# Searching crystals of space group R3m for a target longitudinal speed of sound

Search over 8 crystals of space group R3m for a longitudinal speed of sound of 5.4 km/s within 0.2 km/s. Method: PET-OMAD-S in UPET, one candidate per run.

From earlier calculations, the candidates have the following mean nearest-neighbour distances.

| candidate | mean nearest-neighbour distance (Å) |
|---|---|
| Ge4SnTe2Se3 | 2.78 |
| InAlN2 | 1.95 |
| SnPb6Te6Se | 3.17 |
| CdHgTeSe | 2.69 |
| Y2Sc2GaN5 | 2.27 |
| BaZnGaPt | 2.74 |
| Ga5Sb2As2P | 2.46 |
| Si7Ge3Sn4 | 2.47 |

Guide: for crystals of space group R3m, earlier results show a lower longitudinal speed of sound mostly where the mean nearest-neighbour distance is larger. First: SnPb6Te6Se, giving 2.9 km/s. Below the target, so a smaller mean nearest-neighbour distance is needed: CdHgTeSe, at 2.69 Å, gives 3.0 km/s. The result is too low. Y2Sc2GaN5, with the smaller mean nearest-neighbour distance of 2.27 Å, follows and gives 7.4 km/s. By a straight line through the last two results, the target lies at a mean nearest-neighbour distance of about 2.46 Å, so Ga5Sb2As2P (2.46 Å) is next: 4.4 km/s. The search closes without a find. Between 2.27 Å and 2.46 Å, where the results and the guiding rule put the mean nearest-neighbour distance of the wanted crystal, there is no untried candidate. Of all results, the one for Ga5Sb2As2P came closest, at 4.4 km/s.